The question here is at which biaxial strain in the (100) plane the volume per atom of NbGaSe4 (P2/m) reaches 22.15 Å³, within 0.02 Å³. Calculations with PBE+D3(BJ) in GPAW answer it. Since the calculations can only be done at -0.8, 0, +0.8 and +1.6 %, the question really comes down to which of these settings gets closest.

I started at 0 %, which gives 22.00 Å³.
The current result is too low, and stretching a crystal usually gives it more volume. Putting those two together, the next setting to try was +1.6 %. It gave 22.29 Å³.
The last two points, joined by a straight line, hit the target at about +0.83 %. The nearest setting to that is +0.8 %, which comes out at 22.14 Å³.
Since this is within the tolerance, the search is finished, with three runs in total.

Below are all the runs described above, listed in the order I made them.

| strain (%) | volume per atom (Å³) |
|---|---|
| 0 | 22.00 |
| 1.6 | 22.29 |
| 0.8 | 22.14 |